This search determined the strain along [110] under uniaxial stress at which the mean nearest-neighbour distance of GaAlSb2 (P-4m2) equalled 2.702 Å within 0.001 Å, using PBE in VASP. Calculations could be carried out only at 0, +1, +2 and +3 %.

The first run, at 0 %, gave 2.695 Å. +2 % was tried next and gave 2.702 Å. It had been chosen because the value was too low and because stretching a crystal usually moves its atoms apart. This met the tolerance, and the search stopped after two runs.